Target: an ionisation energy of 6.201 eV, within 0.200 eV, among 11 films with (100) faces that contain fluorine. Calculations are r2SCAN in VASP, one candidate per run. The band gap for every candidate is known from previous runs. Here they are:

\begin{tabular}{lrrr}
\hline
candidate & crystal structure & film & band gap (eV) \\
\hline
NaBF4(100) & Cmcm & 10.2 Å & 9.0 \\
SrBrF(100) & P4/nmm & 6.3 Å & 4.4 \\
BaCdAsF(100) & P4/nmm & 8.8 Å & 1.3 \\
BaSrF4(100) & P4/nmm & 4.2 Å & 6.6 \\
BaCdSbF(100) & P4/nmm & 4.6 Å & 1.0 \\
CaZnBiF(100) & P4/nmm & 8.4 Å & 0.4 \\
BaClF(100) & P4/nmm & 10.9 Å & 5.7 \\
SrZnAsF(100) & P4/nmm & 6.1 Å & 0.8 \\
SrAgSF(100) & P4/nmm & 4.0 Å & 1.6 \\
YOF(100) & P4/nmm & 7.6 Å & 4.6 \\
KHF2(100) & I4/mcm & 8.4 Å & 7.7 \\
\hline
\end{tabular}

From what I have seen before for films with (100) faces that contain fluorine, the band gap and the ionisation energy tend to rise together. I pick candidates on that basis.

1. First run: SrBrF(100), with an ionisation energy of 5.667 eV.
2. Too low. I moved to YOF(100), whose band gap is larger (4.6 eV), and got 5.507 eV.
3. Against the rule of thumb, YOF(100) took the result further from the target, which shows the band gap is not all that matters. To bring the value up I chose BaClF(100), whose band gap of 5.7 eV is larger. Its result is 6.316 eV.

That matches 6.201 eV within tolerance, so I have my crystal.